## Biaxial strain in its plane as a control on the film height of Bi2Te2Se (single layer)

The question here concerns Bi2Te2Se (single layer): for what biaxial strain in its plane is its film height equal to 7.079 Å, within 0.020 Å? I address it with r2SCAN+D3(BJ), as implemented in VASP 6.6.1. Calculations are available only at the following settings: -2, -1, 0, +1 and +2 %.

At 0 %, the starting point, the result is 7.239 Å. As the value is too high and its dependence on the setting is not yet known, I made a second run at -2 %. It gives 7.392 Å.

From the last two runs, a linear estimate puts the target at roughly +2.1 %. At +2 %, the nearest available setting, the result is 7.085 Å. This lies within the tolerance of the target, so I end the search here, after three runs.